**Finding the pressure at which Sr2HfTiO6 (P4/mmm) reaches a target band gap**

The band gap of Sr2HfTiO6 (P4/mmm) depends on the pressure. Using PBEsol in VASP 6.6.1, we search for the setting that brings it to 1.85 eV, within 0.01 eV. Runs are available at 0, 2.5, 5 and 10 GPa and at no other settings.

A first calculation is made at 0 GPa. The result is 1.81 eV.

An extreme setting was tried first. Its result falls short of the target, which leaves settings on one side only. Next: 5 GPa, with 1.88 eV.

According to a straight line through the last two points, the target lies at roughly 2.9 GPa. At 2.5 GPa, the nearest available setting, the value is 1.85 eV.

The result falls within the tolerance, and the search stops after three runs.